We seek the biaxial strain in the (0001) plane at which Nb5C2N3 (R-3m) has a density of 7.94 g/cm³, to within 0.01 g/cm³, and determine it with SevenNet-l3i5 calculations in SevenNet 0.13.0. Calculations are available only at the following settings: -1.2, 0, +1.2 and +2.4 %.

At 0 %, the starting point, the result is 7.85 g/cm³.

It helps here to recall that stretching a crystal usually lowers its density. The value obtained so far is too low, so the next run uses -1.2 %, on the side this indicates, and yields 7.94 g/cm³. With this result inside the tolerance, the search is complete. It took two runs.